Among 13 crystals of space group Pnma, a crystal with a maximum zone-centre phonon frequency without LO shift of 327.21 cm⁻¹, within 20.00 cm⁻¹, is sought. Each maximum zone-centre phonon frequency without LO shift comes from a PBE calculation in VASP, done one candidate after another. From earlier calculations, the mean nearest-neighbour distance is known for every candidate:

| candidate | mean nearest-neighbour distance (Å) |
|---|---|
| CaF2 | 2.338 |
| SrCaSi | 3.120 |
| ZnTeO4 | 1.883 |
| BaI2 | 3.543 |
| NiSi | 2.288 |
| NaTaO3 | 2.086 |
| Mg3PN | 2.228 |
| KSn3P3 | 2.680 |
| ZrPtSi | 2.589 |
| IrSi | 2.426 |
| YAlO3 | 1.989 |
| SrF2 | 2.489 |
| BaF2 | 2.665 |

For crystals of space group Pnma, earlier results indicate that the maximum zone-centre phonon frequency without LO shift is mostly lower where the mean nearest-neighbour distance is larger, which informs the choice of candidate.

The first candidate is CaF2, with a maximum zone-centre phonon frequency without LO shift of 405.35 cm⁻¹.

Since the result is too high, SrF2 is chosen for its larger mean nearest-neighbour distance (2.489 Å). It gives 354.53 cm⁻¹.

The last two results, joined by a straight line, suggest a mean nearest-neighbour distance near 2.570 Å. Next is ZrPtSi (2.589 Å), the closest remaining, with 368.19 cm⁻¹.

The result for ZrPtSi moved away from the target, against the rule of thumb, so mean nearest-neighbour distance is not all that counts. The search goes on. Since the result is too high, KSn3P3 is chosen for its larger mean nearest-neighbour distance (2.680 Å). It gives 316.98 cm⁻¹.

With the target of 327.21 cm⁻¹ met within the tolerance, this crystal is the one that was looked for.